Which of 12 crystals that contain lithium has an elastic constant C44 of 19 GPa, within 2 GPa? The elastic constant C44 is calculated with SevenNet-l3i5 in SevenNet 0.13.0, one candidate at a time. Earlier calculations give the mean nearest-neighbour distance for each candidate, as listed below.

| candidate | structure | mean nearest-neighbour distance (Å) |
|---|---|---|
| LiTlCo2 | P6_3/mmc | 2.5380 |
| LiTi2O3 | P-3m1 | 2.0990 |
| Cs2LiLuCl6 | R-3m | 2.8143 |
| Li2Sn2C3 | R3m | 2.1367 |
| Li2LuInO4 | I-4m2 | 2.1967 |
| LiAg2As | Heusler | 2.8215 |
| LiIn3P2Te2 | P-4m2 | 2.6625 |
| Li5Br4Cl | I4/mmm | 2.6477 |
| LiMgF3 | cubic perovskite | 2.1162 |
| LiAl2Cu2 | P4/nmm | 2.5016 |
| LiTaO3 | R-3c | 2.0021 |
| NaLi2F3 | I4/mmm | 2.0312 |

For crystals that contain lithium, earlier results indicate that the elastic constant C44 is mostly lower where the mean nearest-neighbour distance is larger, which informs the choice of candidate.

1. First, Li2Sn2C3 is calculated, giving 32 GPa.
2. Too high. Next comes Li2LuInO4, whose mean nearest-neighbour distance is larger at 2.1967 Å, and it gives 65 GPa.
3. Against the rule of thumb, Li2LuInO4 lies further from the target, which shows that mean nearest-neighbour distance alone does not decide. The search continues. Cs2LiLuCl6 follows, as its mean nearest-neighbour distance of 2.8143 Å is larger and the last result was too high. The result is 6 GPa.
4. A straight line through the last two results puts the target at a mean nearest-neighbour distance of about 2.6782 Å. Of those left, LiIn3P2Te2 comes nearest (2.6625 Å), and it gives 19 GPa.

Here the result falls within the tolerance, identifying this crystal as the one looked for.